Goal: find the number of layers at which the band gap of TiSeS (P-3m1) is 0.138 eV, give or take 0.020 eV. The calculations are done with PBE+D3(BJ) in GPAW 26.7.0. Only a fixed set of settings is available for runs, namely 1, 2, 3 and 4 layers.

At 2 layers, the first calculation gives 0.331 eV. The value is too high, but one run does not show the direction. We try 1 layer next and get 0.480 eV. Since that went the wrong way, the next run is at 3 layers, on the opposite side. It gives 0.146 eV. That lands within the tolerance, so we are done after three runs.

The table below collects every run from this page, in the order they were made.

```
layers  band gap (eV)
2               0.331
1               0.480
3               0.146
```